**Finding the biaxial strain in the (110) plane at which Ag (fcc) reaches a set in-plane stress**

Goal: the biaxial strain in the (110) plane at which the in-plane stress of Ag (fcc) reaches -1.0 GPa, within 0.1 GPa. Calculations use HSE06 in the unnamed code. The available settings are -1.5, -0.75, +0.75 and +1.5 %. No others can be run.

At +1.5 %, the first calculation gives 1.6 GPa. The value so far is too high. It is known that more stretching needs more tensile stress. So the next setting is +0.75 %. It gives 0.5 GPa.

The last two points on a straight line give about -0.27 % for the target. The run goes to -0.75 %, the nearest option, and gives -0.3 GPa. By a straight line through the last two results, the target lies near -2.06 %. -1.5 % is the closest setting available. It yields -1.0 GPa. This lies within the tolerance. The search ends.